We're searching for the biaxial strain in the (0001) plane that gives B2PN (P3m1) an in-plane stress of -4.001 GPa, plus or minus 0.700 GPa, by running GFN1-xTB in tblite at several settings. We can only run the calculation at a fixed set of settings, namely -1.5, -0.75, +0.75 and +1.5 %.

Our first setting is +1.5 %, and it gives 6.878 GPa. The value so far is too high. We know that more stretching needs more tensile stress, so the next setting should lie on the side that corrects this. That points to +0.75 %, which gives 3.581 GPa. A linear estimate from the last two points puts the target near -0.97 %. So we go to -0.75 %, the closest available setting, and get -3.904 GPa. This result is within the tolerance, which ends the search.